In this example, the biaxial strain in the (0001) plane is sought at which the density of SiSn3Se8 (P-3m1) reaches 5.86 g/cm³, within 0.01 g/cm³. The question is answered by calculations with PBE+D3(BJ) in VASP. Runs are restricted to a fixed set of settings, namely -2.25, -1.5, -0.75 and 0 %.

The search is started at 0 %, where 5.76 g/cm³ is obtained.

The result obtained so far is too low. This can be corrected by using the fact that stretching a crystal usually lowers its density. On that basis -1.5 % is chosen, giving 5.86 g/cm³. This meets the target: at -1.5 %, a value of 5.86 g/cm³ is obtained.